## Choosing the strain along [100] under uniaxial stress at which Sn (I4_1/amd) attains a required volume per atom

We want the strain along [100] under uniaxial stress at which Sn (I4_1/amd) has a volume per atom of 27.679 Å³, within 0.007 Å³. To find it, runs are made with r2SCAN in VASP. A run may be requested at 0, +0.5, +1 and +1.5 %, but not at any other setting.

At 0 %, the starting point, the result is 27.601 Å³.
So far the result is too low. Given that stretching a crystal usually gives it more volume, the setting on the side indicated is +0.5 %, and it yields 27.633 Å³.
A linear estimate from the last two runs puts the target at roughly +1.22 %. We therefore run at +1 %, the closest available setting, and obtain 27.680 Å³.
The result falls within the tolerance, so no further runs are needed. In all, three runs were made.